This exercise finds the strain along [001] under uniaxial stress giving Cu3AsSe4 (I-42m) a transverse strain of 0.273 %, within 0.060 %. All runs are PBEsol calculations in VASP 6.6.1. The choice of settings is limited to -1.5, -0.75, +0.75 and +1.5 %.

The first run, at +0.75 %, gives -0.302 %. It is known that a crystal that is stretched in one direction usually shrinks across it. The value so far is too low, so the next run uses -1.5 %, with a result of 0.594 %. A straight line through the last two runs reaches the target at about -0.69 %. The nearest available setting is -0.75 %, which gives 0.292 %. This meets the target of 0.273 % within the tolerance, and the search stops.